A surface energy of 1.976 J/m², within 0.060 J/m², is sought among 14 films that contain nitrogen. The surface energy of each candidate is obtained separately from a SevenNet-l3i5+D3(BJ) calculation in SevenNet 0.13.0. The table below lists the mean nearest-neighbour distance for each candidate, taken from earlier calculations.

| candidate | crystal structure | film | mean nearest-neighbour distance (Å) |
|---|---|---|---|
| AlGa2N3(11-20) | P3m1 | 6.3 Å | 1.8654 |
| Ga3AlN4(010) | Cm | 8.0 Å | 1.8849 |
| ZnGeN2(010) | Pna2_1 | 16.0 Å | 1.8863 |
| ScGaIn2N4(11-20) | R-3m | 4.8 Å | 2.1081 |
| Os2P2NCl(010) | Pc | 11.2 Å | 2.0763 |
| YAl2N3(100) | P2_1/m | 16.7 Å | 1.9806 |
| YSc2In2N5(100) | C2/m | 9.4 Å | 2.1774 |
| YSc2In3N6(100) | C2/m | 7.0 Å | 2.2692 |
| Sr2NF(11-20) | R-3m | 3.8 Å | 2.3616 |
| GdY2N3(11-20) | P-3m1 | 3.4 Å | 2.1733 |
| Hf2N2O(101) | I4/mmm | 3.7 Å | 1.9864 |
| InN(10-10) | wurtzite | 6.1 Å | 2.0863 |
| Ge3N4(0001) | P6_3/m | 7.7 Å | 1.8057 |
| ZnSiN2(11-20) | R3m | 7.6 Å | 1.7680 |

Within films that contain nitrogen, previous results suggest that a larger mean nearest-neighbour distance usually comes with a lower surface energy, so the mean nearest-neighbour distance serves as a guide. The first candidate is YSc2In3N6(100), with a calculated surface energy of 1.348 J/m². As the result is too low, the search moves to a smaller mean nearest-neighbour distance and takes ScGaIn2N4(11-20) (2.1081 Å), which comes out at 1.963 J/m². The value is close enough to the target of 1.976 J/m², so the search ends with this crystal.